Aim: find which of 12 crystals of three elements reaches a transverse speed of sound of 3.8 km/s, give or take 0.1 km/s. Method r2SCAN+D3(BJ)-ATM, program unnamed, one crystal at a time. Table of mean nearest-neighbour distance for the candidates, taken from earlier calculations:

\begin{tabular}{lrr}
\hline
candidate & structure & mean nearest-neighbour distance (Å) \\
\hline
ZrTa3C4 & Pm-3m & 2.25 \\
In4SbN3 & P-43m & 2.29 \\
Ga2SbAs & P3m1 & 2.51 \\
ZrSi3O8 & P2/m & 1.81 \\
Zn2SnO4 & spinel & 2.01 \\
TiAl2Ag & P4/mmm & 2.80 \\
In4SbP3 & P-43m & 2.60 \\
Hf3TiN4 & Cmmm & 2.22 \\
HfSi3O8 & P2/m & 1.81 \\
ZrTaC2 & P4/mmm & 2.27 \\
ScInN2 & P3m1 & 2.11 \\
Zr3TaC4 & Pm-3m & 2.32 \\
\hline
\end{tabular}

Earlier results for crystals of three elements show that those with a larger mean nearest-neighbour distance mostly have a lower transverse speed of sound. I use this to choose the next candidate.

Run 1 is HfSi3O8, giving 5.4 km/s.

Too high, so next a crystal with a larger mean nearest-neighbour distance: Hf3TiN4, at 2.22 Å. It gives 3.8 km/s.

That is the one. I stop here.